For MoP (WC type), the share of P replaced by C is sought at which the mean nearest-neighbour distance amounts to 2.4386 Å, with a tolerance of 0.0100 Å. Calculations with PBEsol in VASP serve to find it. The settings open to calculation are restricted to 0, 33.3, 66.7 and 100 %.

At 66.7 %, the first run yields 2.2357 Å. The result lies below the target, and one run does not indicate the direction of change. A second run is therefore made at 0 %, giving 2.4393 Å. Since this falls within the tolerance, the search is complete, two runs having been made.